Sought is the one among 9 crystals of space group I4/mmm whose basal-plane phonon-limited resistivity at 300 K equals 18.8 μΩ cm within 0.7 μΩ cm. Each candidate is calculated in turn with PBEsol using the unnamed code. From earlier calculations, the Drude plasma energy of every candidate is already known, as listed below.

```
candidate  Drude plasma energy (eV)
Ta3Mo2                         7.27
CuPt2                          6.59
LaRh2B2C                       4.44
Hf2Cu                          3.71
Pt2Ge                          7.02
Pt2Si                          7.23
SrNi2Ge2                       5.12
NbPd3                          4.45
Pt2Sn                          7.51
```

In earlier results for crystals of space group I4/mmm, those with a higher Drude plasma energy were mostly the ones with a lower basal-plane phonon-limited resistivity at 300 K. This is used to pick the next candidate.

First comes Ta3Mo2, whose basal-plane phonon-limited resistivity at 300 K comes out as 7.1 μΩ cm. With the value below the target, SrNi2Ge2 is tried next for its lower Drude plasma energy of 5.12 eV. The result is 30.3 μΩ cm. Next is CuPt2, with a Drude plasma energy of 6.59 eV, closest among the remaining candidates to the estimate of 6.19 eV from a straight line through the last two results. It gives 9.6 μΩ cm. In total, three runs were made. The results of those runs and the rule used to choose candidates suggest that the wanted crystal should have a Drude plasma energy from 5.12 eV to 6.59 eV. No candidate left untried lies in that range. The closest result was 9.6 μΩ cm, for CuPt2.